For BaZr2PbO6 (Pmm2), we looked for the strain along [100] under uniaxial stress at which the volume per atom was 15.01 Å³, give or take 0.01 Å³. We ran PET-OMat-S in UPET 0.3.1 at one setting after another. We restricted ourselves to -3.6, -2.4, -1.2 and 0 %, because no calculations could be carried out at any other setting.

Our first run was at -3.6 %. It gave 14.98 Å³. We were too low at this stage. Since stretching a crystal usually gives it more volume, we moved to -2.4 %, on the side that should correct this. That run gave 15.01 Å³. Since this was close enough to the target of 15.01 Å³, no further runs were needed.